Which of 12 crystals that contain bromine has a band gap of 4.4 eV, within 0.2 eV? Each candidate is calculated in turn. The calculations use LDA in VASP 6.6.1.

Earlier calculations give the formation energy of each candidate. The table lists them.

```
candidate   structure  formation energy (eV/atom)
MoAsBr            R3m                     −0.3710
CsCdI2Br           C2                     −1.3068
CsPbBr3          Pnma                     −1.5589
Na4BrCl3         Pmmm                     −1.7889
Ca4SiI2Br2      P-42m                     −1.3027
Rb4BrCl3         Pmmm                     −2.0766
MgSn2Br6        P-31m                     −1.2215
K4BrCl3          Pmmm                     −2.0557
Cs2ZnPbBr6       Pmm2                     −1.5010
Mg2PbPBr3      P4/mmm                     −0.9995
La2I3Br3         Amm2                     −2.1325
CsPbI2Br       P4/mmm                     −1.3365
```

Earlier results cover crystals that contain bromine. In them, a smaller band gap usually accompanies a higher formation energy. That trend guides which candidate comes next.

CsPbI2Br is calculated first. Its band gap is 1.0 eV.

The value falls short. A lower formation energy should help. Rb4BrCl3 has −2.0766 eV/atom and gives 4.5 eV.

This crystal is the one sought. The search ends.